### Finding the strain along [001] under uniaxial stress that gives Si3SnO8 (Cmmm) a target minimum direct gap

Question: at which strain along [001] under uniaxial stress does the minimum direct gap of Si3SnO8 (Cmmm) reach 3.773 eV, within 0.010 eV? Calculations with LDA in GPAW answer it. Runs are available only at -2.4, -1.6, -0.8 and 0 %.

The first run is at −1.6 %. It gives 3.851 eV. The value is above the target. With one run the direction is not known, so the second run is at −2.4 %. Result: 3.931 eV. A straight line through the two latest runs meets the target at about −0.82 %. At −0.8 %, the nearest setting, the run gives 3.770 eV. This meets the target of 3.773 eV. No further runs.